At which pressure does the mean nearest-neighbour distance of TaNb5N6 (P-6m2) come to 2.2052 Å, within 0.0020 Å? Runs with SevenNet-0 in SevenNet were made to find out. Runs were possible only at the following settings: 0, 5, 10 and 20 GPa.

The run at 0 GPa came first and gave 2.2176 Å. With the value so far too high, the search moved to the side indicated by the physics, because pressure usually brings the atoms closer together. The run at 10 GPa gave 2.1951 Å.

The last two runs, joined by a straight line, met the target near 5.5 GPa. The next run used 5 GPa, as near as was available, and gave 2.2061 Å. This was within the tolerance, and the search ended after three runs.